# Volume per atom as a criterion for choosing among crystals that contain tantalum

Calculations with r2SCAN+SOC in the unnamed plane-wave code are made, one candidate after another, to find which of 8 crystals that contain tantalum reaches a volume per atom of 16.0 Å³ within 0.2 Å³.

Known in advance for all candidates is the mean atomic mass, as listed here:

| candidate | mean atomic mass (u) |
|---|---|
| Ta5Mo3 (P4/mmm) | 149 |
| TaP (P6_3/mmc) | 106 |
| TaW2Si6 (Fmmm) | 80 |
| TaNb4C2N3 (P-6m2) | 62 |
| Ta2CdMo (Heusler) | 143 |
| Ta3Mo3C4N2 (P2) | 76 |
| LaTaO4 (Pbca) | 64 |
| Ta2Al3Ni (R-3m) | 84 |

Earlier results for crystals that contain tantalum show that those with a higher mean atomic mass mostly have a larger volume per atom. This guides the choice of candidates.

The first calculation concerns Ta2CdMo, and the result is 17.7 Å³. Being too high, this result points to a crystal with a lower mean atomic mass. The choice falls on TaP (106 u), which yields 15.9 Å³. This crystal is the one sought, and the search concludes after two runs.